Biaxial strain in the (0001) plane as a control parameter for the mean nearest-neighbour distance of Zn3In2S6 (P3m1)

The question is at which biaxial strain in the (0001) plane the mean nearest-neighbour distance of Zn3In2S6 (P3m1) reaches 2.368 Å, within 0.002 Å. We answer it with r2SCAN+D4 calculations in the unnamed plane-wave code. In this protocol, the allowed settings are fixed to 0, +1.2, +2.4 and +3.6 %. Intermediate settings cannot be run.

The starting point is +3.6 %, with a result of 2.401 Å. Known from physics: stretching a crystal usually moves its atoms apart. With the current value too high, the search moves to +2.4 % and obtains 2.390 Å. A straight line through the two latest points gives about 0.0 %. We run the nearest available setting, 0 %, and get 2.369 Å. With this, the target of 2.368 Å is met within the tolerance, and the search stops.